Question: at what strain along [001] under uniaxial stress does the density of AlCuPt2 (P4/mmm) reach 14.008 g/cm³, within 0.008 g/cm³? I answered this with MACE-MPA-0 calculations in MACE 0.3.16. There are no runs outside 0, +1.2, +2.4 and +3.6 %, so intermediate settings cannot be checked.

At +2.4 % the result is 14.063 g/cm³. The value so far is too high. Since stretching a crystal usually lowers its density, the next setting to try is +3.6 %, which gives 14.007 g/cm³.

The target was 14.008 g/cm³, and this result is within the tolerance, which ends the search. For exactly 14.008 g/cm³, interpolation between the runs gives about +3.58 %.